# Adjusting the biaxial strain in the (0001) plane to reach a wanted mean nearest-neighbour distance in Sc4Al3N7 (R-3m)

The task is to find the biaxial strain in the (0001) plane that brings the mean nearest-neighbour distance of Sc4Al3N7 (R-3m) to 2.1602 Å, within 0.0020 Å. Each run is a calculation with MACE-MPA-0+D3(BJ) in MACE. The allowed settings are -2, -1, 0, +1 and +2 %, and no others.

At −2 %, the calculation gives 2.1111 Å. Physics helps here: stretching a crystal usually moves its atoms apart. The current value is too low. So we move to −1 %. Its result is 2.1233 Å.

We draw a straight line through the last two results. It meets the target near +2.0 %. We run at +2 %, the closest setting, and get 2.1602 Å. The value matches the target within the tolerance. The search is complete after three runs.